The question here is at which share of Li replaced by Na the volume per atom of Li2S (antifluorite) reaches 21.833 Å³, within 0.400 Å³. I answered it with PBEsol calculations in Quantum ESPRESSO. Results can be computed for 0, 25, 50, 87.5 and 100 %, but not for any other setting.

The first calculation is at 25 %. The result is 17.493 Å³. This is too low. One result is not enough to tell which way to change the setting. I therefore tried 50 %, which gives 19.427 Å³. A linear estimate from the last two runs puts the target near 81 %. The closest setting I can use is 87.5 %. The result there is 22.074 Å³. The target of 21.833 Å³ is met within the tolerance. The search took three runs.